This section searches 8 crystals of space group Cmmm that contain nickel for a density of states near the Fermi level of 0.970 states/eV per atom within 0.030 states/eV per atom, calculating one candidate after another with PBE in SIESTA. Values of mean atomic mass, already known for all candidates, are as follows.

\begin{tabular}{lr}
\hline
candidate & mean atomic mass (u) \\
\hline
Ni3Ag & 71 \\
Co2NiPd & 71 \\
Fe3Co2Ni & 57 \\
Fe4Co3Ni & 57 \\
Mg4Ni3Ag & 48 \\
Co2NiCu & 60 \\
Ni5Si3 & 47 \\
Al4Ni3Ag & 49 \\
\hline
\end{tabular}

Rule from earlier results, limited to crystals of space group Cmmm that contain nickel: a higher mean atomic mass mostly goes with a higher density of states near the Fermi level. This rule guides the choice. Run 1: Ni5Si3, 0.468 states/eV per atom. The result falls short of the target. The next candidate has a higher mean atomic mass: Co2NiCu (60 u), giving 1.214 states/eV per atom. The value is above the target, which calls for a lower mean atomic mass. Fe3Co2Ni, at 57 u, gives 0.991 states/eV per atom. This is the crystal sought. The search is complete after three runs.